I looked for the pressure that brings the lattice parameter b of CdSn3O4 (Pmm2) to 7.6234 Å, within 0.0040 Å, using r2SCAN+D3(BJ) in VASP 6.6.1. Keep in mind that runs are only possible at 0, 1.5, 3, 4.5 and 6 GPa, so the answer has to be one of those settings.

At 1.5 GPa, the first calculation comes out at 7.6574 Å. The value so far is too high. Since pressure usually shortens the lattice parameters, the next setting to try is 4.5 GPa, which gave 7.6206 Å. Good enough, as it's inside the tolerance, and the search ends there.